How I found the thickness of a film with (001) faces for a chosen density of states near the Fermi level in CrAl2FeGe2 (P-4m2)

At what thickness of a film with (001) faces does CrAl2FeGe2 (P-4m2) reach a density of states near the Fermi level of 0.643 states/eV per atom, within 0.005 states/eV per atom? I worked it out with PBEsol calculations in VASP. My runs are limited to 5.7, 11.5, 17.2 and 23 Å, with nothing in between.

I started at 23 Å and got 0.537 states/eV per atom. A run at one limit of the range gave a value that is too low. The search can only move inward from there. Next comes 17.2 Å, with a result of 0.564 states/eV per atom. The last step helped but wasn't enough, so I went further to 11.5 Å, which comes out at 0.646 states/eV per atom. That meets the target within the tolerance, after three runs.